This search covers 11 films with (001) faces. The target is an ionisation energy of 2.845 eV, within 0.200 eV. optB88-vdW calculations in SIESTA 5.4.2 are run for one candidate at a time.

The band gap of each candidate is known from earlier calculations. The values are listed below.

| candidate | crystal structure | film | band gap (eV) |
|---|---|---|---|
| Sr2PdO3(001) | – | 13 Å, Sr at the surface | 0.3 |
| CsHgSe(001) | – | 7 Å, Cs at the surface | 1.3 |
| KH(001) | rock salt | 22.4 Å | 3.5 |
| Rb3B3H8F4(001) | – | 10 Å, F at the surface | 5.8 |
| Rb3B3H8Cl4(001) | – | 10 Å, Cl at the surface | 1.2 |
| RbHgSe(001) | – | 7 Å, Rb at the surface | 1.2 |
| SrS(001) | – | 9 Å, Sr at the surface | 2.5 |
| CaCl2(001) | Pnnm | 4.1 Å | 5.8 |
| KHgSe(001) | – | 7 Å, K at the surface | 1.1 |
| RbBH4(001) | – | 10 Å, H at the surface | 6.0 |
| SrCa2S3(001) | – | 9 Å, Ca at the surface | 2.6 |

Within films with (001) faces, the band gaps and ionisation energies from earlier results mostly rise together. A larger band gap thus points to a higher ionisation energy. This guides which candidate is tried next.

1. The search begins with Rb3B3H8Cl4(001), which gives an ionisation energy of 3.628 eV.
2. The target is lower than this result. A candidate with a smaller band gap is therefore chosen. Sr2PdO3(001), at 0.3 eV, gives 2.717 eV.

This crystal meets the requirement. The search ends after two runs.